This section follows a search through 13 crystals that contain sulfur for a band gap of 3.975 eV, with a tolerance of 0.100 eV, where each candidate was calculated in turn with HSE06@PBE in GPAW. Before these calculations, all structures were relaxed with PBE. Known values of the mean atomic mass for all candidates are collected in the following table.

```
candidate           mean atomic mass (u)
NaS2 (I-42d)                          29
Mg2Zn3Hg3S8 (P3m1)                    69
MgZn3SeS3 (Amm2)                      49
Pb6Se5S (C2/m)                       139
HfS2 (P2_1/c)                         81
Li3PS4 (I-42m)                        23
ZnCdHg2SeS3 (Pmm2)                    94
Ag3SI (R32)                           97
ZnCd4HgS6 (Cm)                        76
Mg3Cd3Te5S (P31m)                     90
Al2SeS (Pmn2_1)                       41
NaS2N (Imm2)                          25
Ca2SeS (P-6m2)                        48
```

Earlier results for crystals that contain sulfur show that those with a higher mean atomic mass mostly have a smaller band gap, and this guided the choice of candidates.

The search begins with Ca2SeS, which gives a band gap of 3.641 eV. To raise the value, the search moves to a lower mean atomic mass and takes Al2SeS (41 u), which gives 2.467 eV. Against the expected trend, the result for Al2SeS lies further from the target, a sign that more than the mean atomic mass matters. The search proceeds. As the result falls short of the target, Li3PS4, with a lower mean atomic mass of 23 u, is calculated next and gives 3.927 eV. The value is close enough to 3.975 eV to identify this crystal as the one sought, after three runs.